Locating a target density of states near the Fermi level among crystals of space group I4_1/amd

The search concerns 10 crystals of space group I4_1/amd, of which one with a density of states near the Fermi level of 0.40 states/eV per atom (within 0.01 states/eV per atom) is wanted. Each density of states near the Fermi level is calculated separately with LDA in GPAW. All calculations were performed on structures relaxed with r2SCAN. The table below gives the mean atomic mass, which is known beforehand for each candidate.

| candidate | mean atomic mass (u) |
|---|---|
| InCuSe2 | 84.08 |
| Sn | 118.71 |
| InAgSe2 | 95.16 |
| Pb | 207.20 |
| BiO2 | 80.33 |
| In | 114.82 |
| Ge | 72.63 |
| Si | 28.09 |
| NbO2 | 41.63 |
| IrO2 | 74.74 |

Earlier results for crystals of space group I4_1/amd indicate that a higher mean atomic mass mostly comes with a higher density of states near the Fermi level, and the candidates are chosen with this in mind. For Sn, taken first, the density of states near the Fermi level is found to be 0.48 states/eV per atom. The result exceeds the target, and a candidate with a lower mean atomic mass is therefore chosen, namely InCuSe2 (84.08 u). It yields 0.48 states/eV per atom. The value lies above the target. The next candidate, NbO2, has a lower mean atomic mass (41.63 u) and yields 0.26 states/eV per atom. Linear estimation from the last two results gives a mean atomic mass of about 68.64 u. The nearest remaining candidate, Ge (72.63 u), is calculated and gives 0.40 states/eV per atom. This crystal is therefore the one sought, and the search is ended.